## Pb2SeS (R-3m): reaching a target maximum zone-centre phonon frequency without LO shift by varying the pressure

For Pb2SeS (R-3m), the pressure is changed until the maximum zone-centre phonon frequency without LO shift comes to 194.95 cm⁻¹, within 0.90 cm⁻¹. Method: PBE. Program: CP2K. Runs are available only at 0, 1.5, 3 and 4.5 GPa.

At 0 GPa, the first run gives 181.54 cm⁻¹.

First run: extreme setting, value too low. Remaining settings lie on one side. Run at 3 GPa gives 194.69 cm⁻¹.

This is within the tolerance. The search ends.